The question here is simple: which strain along [001] under uniaxial stress gives Pb5Te3SeS (I4mm) a minimum direct gap of 0.611 eV, to within 0.010 eV? We answer it step by step with PBE calculations in Quantum ESPRESSO. We are limited to a fixed set of settings here, namely -1.6, -0.8, 0, +0.8 and +1.6 %, so no other values can be chosen.

A first run at 0 % returns 0.534 eV. The value is too low, but with only one run we do not yet know which direction to take. A second run at −1.6 % gives 0.467 eV.

Using a linear estimate based on the last two runs, the target should lie at about +1.84 %. We try +1.6 %, the nearest available setting, which gives 0.673 eV. The last two runs define a straight line, which crosses the target near +0.64 %. The closest setting on offer is +0.8 %. It gives 0.607 eV. This is near enough to 0.611 eV, so we stop after four runs.